# Finding the biaxial strain in the (0001) plane at which Zn2TeSe (R3m) reaches a chosen mean nearest-neighbour distance

For Zn2TeSe (R3m), the question is what biaxial strain in the (0001) plane gives a mean nearest-neighbour distance of 2.5254 Å, within 0.0010 Å. Runs at different settings were calculated in LAMMPS with Stillinger-Weber. No settings other than -2.4, -1.2, 0, +1.2 and +2.4 % can be used in the calculations.

A first run is made at 0 %, and it gives 2.5172 Å.

Because stretching a crystal usually moves its atoms apart, and the value at this point is too low, it makes sense to move to +2.4 %. This run gave 2.5327 Å.

A straight line through the last two runs reaches the target at about +1.3 %. The nearest setting available is +1.2 %, which gives 2.5247 Å.

Since this lies within the tolerance, no further runs are needed.